**Finding a crystal with a chosen change in volume per atom among point defects in crystals that contain niobium**

Which of 10 point defects in crystals that contain niobium has a change in volume per atom of 1.0 %, within 0.2 %? We calculate the change in volume per atom one candidate at a time with PBE+D3(BJ) in VASP. The candidates and their distances to the site's neighbours, known from earlier calculations, are listed below.

| candidate | crystal structure | defect | mean distance to neighbours (Å) |
|---|---|---|---|
| Nb2Se3S | P3m1 | N-doped, cell of 24 atoms | 2.022 |
| NbSn2S6 | P-3m1 | As-doped, cell of 36 atoms | 2.613 |
| TaNbSeS3 | P3m1 | Bi-doped, cell of 24 atoms | 2.703 |
| NbMoSe4 | P-6m2 | 6.25% Cl | 2.551 |
| Hf2NbTe4S2 | P3m1 | Se-doped, cell of 36 atoms | 2.648 |
| NbWSe4 | P-6m2 | V-doped, cell of 24 atoms | 2.501 |
| NbWSe3S | Pm | 16.7% Cl | 2.494 |
| NbW2MoSe8 | Imm2 | 12.5% P | 2.420 |
| NbSnSeS3 | P3m1 | 16.7% Cl | 2.619 |
| TaNbSe3S | P3m1 | In-doped, cell of 24 atoms | 2.727 |

For point defects in crystals that contain niobium, earlier results indicate that the change in volume per atom is mostly larger where the distance to the site's neighbours is larger, and the search made use of this.

1. The first candidate is Bi-doped TaNbSeS3, whose change in volume per atom comes out as 4.8 %.
2. Since the result lies above the target, we turn to a crystal with a smaller distance to the site's neighbours, namely NbW2MoSe8 with 12.5% P (2.420 Å), which yields -2.2 %.
3. A straight line through the last two results puts the target at a distance to the site's neighbours of about 2.549 Å. Of the remaining candidates, NbMoSe4 with 6.25% Cl comes closest (2.551 Å), and it gives -0.3 %.
4. The straight line through the last two points reaches the target at a distance to the site's neighbours near 2.641 Å, and Se-doped Hf2NbTe4S2, whose distance to the site's neighbours of 2.648 Å is closest among those left, yields 0.5 %.

After four runs, no untried candidate remains with a distance to the site's neighbours between 2.648 Å and 2.703 Å, which is the interval where the results and the guiding rule place the wanted crystal. Of the crystals computed, Se-doped Hf2NbTe4S2 came closest, with 0.5 %.